The search here runs through 11 crystals that contain nitrogen, looking for a static permittivity of 11.2 within 0.9. Each candidate is calculated in turn with PBEsol, using VASP.

As a starting point, here is the minimum direct gap of each candidate from earlier calculations.

| candidate | structure | minimum direct gap (eV) |
|---|---|---|
| Hf2GeN4 | I-42d | 1.53 |
| Si5SnN8 | I-4 | 3.42 |
| Sr2BN2Cl | R-3m | 2.93 |
| AlNO4 | P3_221 | 5.67 |
| In2B3N5 | Imm2 | 1.34 |
| CaMgC2N4 | C2/m | 4.19 |
| CsCdN3O6 | R3 | 2.28 |
| ScAl2N3 | P6_3mc | 3.16 |
| MgZrN2 | R-3m | 2.01 |
| NaCNO | R3m | 4.56 |
| ZrSiGe4N8 | R3m | 1.82 |

Guided by earlier results for crystals that contain nitrogen, the search relies on the finding that those with a larger minimum direct gap mostly show a lower static permittivity.

A calculation for CaMgC2N4 opens the search and yields 8.5.

Below the target, then. Next in line is Si5SnN8, chosen for its smaller minimum direct gap of 3.42 eV, and it gives 10.8.

This is the crystal the search was looking for, found after two runs.